Candidate by candidate, Stillinger-Weber calculations in LAMMPS test 12 crystals of space group Cm for a maximum zone-centre phonon frequency without LO shift within 7.0 cm⁻¹ of 427.7 cm⁻¹.

Earlier work has calculated the bulk modulus for all candidates. The table lists them.

```json
[
  {"candidate": "ZnCdHg4Te6", "bulk modulus (GPa)": 44.1},
  {"candidate": "Zn3Cd2Te3Se2", "bulk modulus (GPa)": 57.2},
  {"candidate": "Zn5Cd5Te8S2", "bulk modulus (GPa)": 52.5},
  {"candidate": "Cd7Te5SeS", "bulk modulus (GPa)": 46.2},
  {"candidate": "Zn2Cd3Se3S2", "bulk modulus (GPa)": 65.1},
  {"candidate": "Zn4Te2SeS", "bulk modulus (GPa)": 81.5},
  {"candidate": "Hg4TeSe2S", "bulk modulus (GPa)": 52.0},
  {"candidate": "Cd4TeSe2S", "bulk modulus (GPa)": 51.8},
  {"candidate": "CdHg2Te3", "bulk modulus (GPa)": 42.4},
  {"candidate": "Zn4Cd4Te7S", "bulk modulus (GPa)": 54.0},
  {"candidate": "Zn4TeSe2S", "bulk modulus (GPa)": 79.0},
  {"candidate": "Hg4Se3S", "bulk modulus (GPa)": 55.3}
]
```

Among crystals of space group Cm, a higher bulk modulus mostly goes with a higher maximum zone-centre phonon frequency without LO shift, according to earlier results. The search uses this to pick its next candidate. For Zn4Cd4Te7S, the first candidate, the calculation returns 391.0 cm⁻¹. Since the value lies below the target, we choose Zn3Cd2Te3Se2 for its higher bulk modulus, 57.2 GPa. Its result is 302.2 cm⁻¹. Against expectation, Zn3Cd2Te3Se2 takes the result further from the target. The bulk modulus clearly does not settle everything, and the search goes on. To raise the value, we try Zn4TeSe2S, with a bulk modulus of 79.0 GPa, which is higher. It returns 428.7 cm⁻¹. That matches the target of 427.7 cm⁻¹, and the search ends after three runs.